**Selecting from crystals that contain phosphorus by volume per atom**

Of 13 crystals that contain phosphorus, one was sought with a volume per atom of 17.68 Å³, within 0.70 Å³. The volume per atom was calculated candidate by candidate, using PBE in the unnamed plane-wave code. The table gives the known mean atomic mass of every candidate.

```
candidate	structure	mean atomic mass (u)
B2P5	P-3m1	25.21
ZnSiP2	C2/c	38.85
Ge5P	I4/mmm	65.69
ZrOsP3	P4/mmm	74.88
Ba3P5	Pm-3m	70.86
Al3BP4	P-4m2	26.96
AsP2	Pnnm	45.62
Ga3P2	R-3c	54.22
BP	Ibam	20.89
BP	I-4m2	20.89
Zr2BiP2	I4/mmm	90.68
Pb2P	antifluorite	148.46
Ge4P3	Pm-3m	54.78
```

Previous results for crystals that contain phosphorus had shown that the volume per atom was mostly larger where the mean atomic mass was higher. This was used to pick candidates.

A first calculation on AsP2 gave a volume per atom of 19.73 Å³.

Too high, so a crystal with a lower mean atomic mass was taken next: ZnSiP2 (mean atomic mass 38.85 u). It gave 17.26 Å³.

That matched the target of 17.68 Å³ within the tolerance, and the search among crystals stopped here.